Which of 10 crystals of space group P-6m2 that contain oxygen has a Young's modulus of 117.1 GPa, within 4.0 GPa? Candidates were calculated one at a time using MACE-MPA-0 in MACE 0.3.16.

The table below records the mean nearest-neighbour distance of each candidate, as obtained in earlier calculations.

```json
[
  {"candidate": "Sc2CdSnO6", "mean nearest-neighbour distance (Å)": 2.0708},
  {"candidate": "Y2AgAuO4", "mean nearest-neighbour distance (Å)": 2.1213},
  {"candidate": "La2InBiO6", "mean nearest-neighbour distance (Å)": 2.2669},
  {"candidate": "LaYSc2O6", "mean nearest-neighbour distance (Å)": 2.1280},
  {"candidate": "Na2CdSnO4", "mean nearest-neighbour distance (Å)": 2.1289},
  {"candidate": "KZn4AsO3", "mean nearest-neighbour distance (Å)": 2.1283},
  {"candidate": "LiScO2", "mean nearest-neighbour distance (Å)": 2.0649},
  {"candidate": "Y2ScAlO6", "mean nearest-neighbour distance (Å)": 2.0268},
  {"candidate": "Sc2GaInO6", "mean nearest-neighbour distance (Å)": 2.0559},
  {"candidate": "ScAlIn2O6", "mean nearest-neighbour distance (Å)": 2.0199}
]
```

Earlier results for crystals of space group P-6m2 that contain oxygen showed that those with a larger mean nearest-neighbour distance mostly had a lower Young's modulus. This trend was used to choose the next candidate.

The search started with Y2ScAlO6, which gave 171.8 GPa. Since the value exceeded the target, Y2AgAuO4 was chosen for its larger mean nearest-neighbour distance of 2.1213 Å. The result was 83.3 GPa. A straight-line estimate through the two latest results pointed to a mean nearest-neighbour distance near 2.0852 Å. Among the candidates left, Sc2CdSnO6 (2.0708 Å) was closest. Its result was 56.6 GPa. With Sc2CdSnO6, the value moved away from the target even though the mean nearest-neighbour distance suggested otherwise. The search continued with this in mind. Since the value fell short of the target, Sc2GaInO6 was chosen for its smaller mean nearest-neighbour distance of 2.0559 Å. The result was 167.0 GPa. Drawing a straight line through the last two points gave a mean nearest-neighbour distance of about 2.0626 Å. LiScO2, with 2.0649 Å, was nearest among those left and yielded 115.0 GPa. This crystal satisfied the criterion, and the search was closed.